**Searching crystals that contain oxygen for a target maximum zone-centre phonon frequency without LO shift**

To find a crystal among 16 crystals that contain oxygen with a maximum zone-centre phonon frequency without LO shift of 1261.32 cm⁻¹ to within 40.00 cm⁻¹, sequential PBEsol+D3(BJ) calculations were carried out in SIESTA 5.4.2.

Prior calculations supplied the mean nearest-neighbour distance for the candidates, which is tabulated as follows.

```
candidate     structure  mean nearest-neighbour distance (Å)
In2O3              R-3c                               2.1358
CdSnO3              R32                               2.1231
Li2O       antifluorite                               1.9694
Li4SO             P-43m                               1.8470
Au4SO             P-43m                               2.0620
Bi2SeO2          I4/mmm                               2.5049
LiGaO2           P4/mmm                               1.9103
BaZnC2O6           R-3m                               1.5353
ZnSnO3              R32                               2.0317
Mg3ZnO4            Cmmm                               2.0945
ZnSnO2           P2_1/m                               2.0420
LuAl3O6              R3                               1.8969
ZnO         zinc blende                               1.9604
Ba2MgO3           P-3m1                               2.4986
CO2            P4_12_12                               1.3795
BaCdC2O6           R-3m                               1.5588
```

The selection relied on a trend observed earlier for crystals that contain oxygen: where the mean nearest-neighbour distance was larger, the maximum zone-centre phonon frequency without LO shift was mostly lower. The calculation for LiGaO2, the first candidate, yielded 699.21 cm⁻¹. To raise the result, we selected CO2, whose mean nearest-neighbour distance of 1.3795 Å was smaller, and obtained 1265.98 cm⁻¹. This value fell within the tolerance, so the crystal was accepted and the search was concluded.